Aim: to find the pressure at which the lattice parameter a of MgAlGaO4 (R3m) reaches 3.116 Å, within 0.002 Å. Method: PBEsol calculations in VASP. No setting other than 0, 3, 6 and 9 GPa can be used in the runs.

First setting: 0 GPa. Result: 3.146 Å.

The current result is too high. It is known that pressure usually shortens the lattice parameters, so the search moves to 3 GPa, where the value is 3.131 Å.

Estimate (straight line through the last two runs): about 6.0 GPa. Next run at 6 GPa, nearest available. Result: 3.117 Å.

This is within the tolerance, and the search ends.